### Identifying a crystal with a given density of states near the Fermi level among films that contain titanium

Which of the 13 films that contain titanium has a density of states near the Fermi level of 0.70 states/eV per atom, within 0.04 states/eV per atom? To answer this, candidates were calculated one after another with PBEsol in GPAW. The mean nearest-neighbour distance of each candidate, as obtained in earlier calculations, appears in the table below.

```
candidate        crystal structure                     film  mean nearest-neighbour distance (Å)
TiTaSi4(110)                  C2/m                    3.4 Å                                 2.44
TiSi2(100)                    Fddd                    4.8 Å                                 2.45
MgTi(110)                CsCl type                    9.4 Å                                 2.75
TiPtGe2(010)                Pmc2_1                   19.3 Å                                 2.53
TiNbSi4(010)                  Amm2                    3.5 Å                                 2.47
TiN(001)                 rock salt                    6.3 Å                                 2.04
TiAg(0001)                       –   9 Å, Ag at the surface                                 2.78
TiMnGa2(110)                  Pmmm                    8.8 Å                                 2.61
TiNbN2(001)               I4_1/amd                    4.3 Å                                 2.11
Hf2TiN3(10-10)               P-3m1                   10.8 Å                                 2.10
Ti2FeS4(001)                  C2/m                    5.1 Å                                 2.24
TiRu2SiGe2(001)                  –  12 Å, Si at the surface                                 2.54
TiTa2(0001)                  P-3m1                    5.7 Å                                 2.68
```

Earlier data for films that contain titanium suggest that the mean nearest-neighbour distance and the density of states near the Fermi level vary together: where the mean nearest-neighbour distance is larger, the density of states near the Fermi level is mostly higher as well. The choice of candidates followed this pattern.

The initial candidate was TiAg(0001), whose density of states near the Fermi level came out at 1.08 states/eV per atom. Since the value was too high, TiNbSi4(010) was calculated next, its mean nearest-neighbour distance of 2.47 Å being smaller. The result was 0.97 states/eV per atom. To lower the value, a candidate with a smaller mean nearest-neighbour distance was selected. Ti2FeS4(001), with 2.24 Å, gave 0.70 states/eV per atom. This crystal thus satisfies the target of 0.70 states/eV per atom and concludes the search.